**Screening crystals of space group Imm2 for a given effective hole mass**

Which of 9 crystals of space group Imm2 has an effective hole mass of 0.212 mₑ, within 0.020 mₑ? The effective hole mass is calculated with r2SCAN in the unnamed code, one candidate at a time. The crystal structures were relaxed beforehand with PBE. The table lists the minimum direct gap of every candidate, taken from earlier calculations.

```
candidate	minimum direct gap (eV)
Cd2HgTe2Se	0.4
Zr3Sn3N8	1.3
ZnCd4Te5	1.1
Al2Ga3SbAs4	0.8
Hf3Si3N8	1.8
Ga3As2P	1.1
Zn3CdHgSe5	0.8
CdHgPb3Se5	1.2
Al3As2P	2.0
```

Previous results on crystals of space group Imm2 indicate that the effective hole mass is mostly larger when the minimum direct gap is larger. This trend directs the search.

For Al2Ga3SbAs4, the first candidate, the effective hole mass is 0.146 mₑ.

This is too low, so the next candidate has a larger minimum direct gap: ZnCd4Te5, with 1.1 eV. It gives 0.208 mₑ.

With this result inside the tolerance, the crystal is identified and the search is complete after two runs.